The question was which of these 14 crystals that contain mercury reaches a formation energy of -0.68 eV/atom, give or take 0.02 eV/atom. I worked through them one by one with r2SCAN in VASP. For guidance I used the known mean atomic mass of each candidate, given in this table.

| candidate | mean atomic mass (u) |
|---|---|
| Ba2HgGeO5 (Pmm2) | 70 |
| Hg8Te7Se (Pmm2) | 161 |
| ZnCdHg4Te3Se3 (Cm) | 133 |
| Mg3Hg3Te5Se (P3m1) | 116 |
| Cd5HgSe2S4 (P3m1) | 87 |
| Zn7HgTe7Se (Pm) | 102 |
| KHgS (C2/m) | 91 |
| CdHgAs4 (F222) | 102 |
| ZnHg2PbTe2S2 (P3m1) | 124 |
| HgPb2Se3 (Immm) | 142 |
| Zn5HgSe6 (Pm) | 83 |
| Cd3HgSe4 (Pc) | 107 |
| Zn2Cd2HgS5 (R3m) | 72 |
| ZnCd2HgS4 (Pc) | 77 |

For crystals that contain mercury, previous results suggest that a higher mean atomic mass tends to mean a higher formation energy, and I picked candidates accordingly.

The first candidate was Zn5HgSe6. Its formation energy is -0.73 eV/atom.

That was too low. I tried Cd5HgSe2S4 next, with a mean atomic mass of 87 u, which is higher, and found -0.68 eV/atom.

So this one fits, and I did not need to look further.